For InAlN2 (Cm), the strain along [010] under uniaxial stress is varied until the band gap equals 2.216 eV within 0.004 eV. All runs use HSE06@PBE in GPAW. Relaxation of the structures was done earlier, with r2SCAN, a different method. Runs are restricted to the settings 0, +1.2, +2.4 and +3.6 %.

At +1.2 %, the first result is 2.255 eV. Too high. Since one run does not show which way to go, +3.6 % is tried next and gives 2.176 eV. A linear estimate from the last two runs puts the target near +2.4 %. The closest setting available is +2.4 %, which gives 2.217 eV. This result lies within the tolerance, so no further runs are needed. Total: three runs.